### Finding the biaxial strain in the (001) plane at which In2AsP (Pm) has the desired mean nearest-neighbour distance

This search concerns In2AsP (Pm): which biaxial strain in the (001) plane brings its mean nearest-neighbour distance to 2.597 Å, within 0.001 Å? Each run is a calculation with GFN1-xTB in tblite 0.8.0. Runs can be carried out at the following settings only: -0.5, 0, +0.5 and +1 %.

At 0 %, the first calculation yields 2.594 Å.

As stretching a crystal usually moves its atoms apart, and the present result is too low, the setting +1 % lies on the appropriate side. Its run gives 2.600 Å.

From a straight line through the last two points, about +0.50 % is expected to meet the target. The nearest setting is +0.5 %, and it gives 2.597 Å.

This agrees with the target of 2.597 Å within the tolerance. The search stops.